# Pressure as a means to set the density of Si7PbC8 (P3m1)

For Si7PbC8 (P3m1), the density is to reach 4.748 g/cm³, within 0.020 g/cm³. The pressure needed for this is found with PBEsol calculations in the unnamed plane-wave code. The available runs are limited to 0, 5, 10 and 20 GPa.

The first run, at 0 GPa, gives 4.643 g/cm³. So far the value is too low. It is known that pressure raises the density. The search therefore moves to 5 GPa, which gives 4.755 g/cm³. This is within the tolerance. The search ends here. By interpolation between the runs, 4.748 g/cm³ itself would lie at about 4.69 GPa.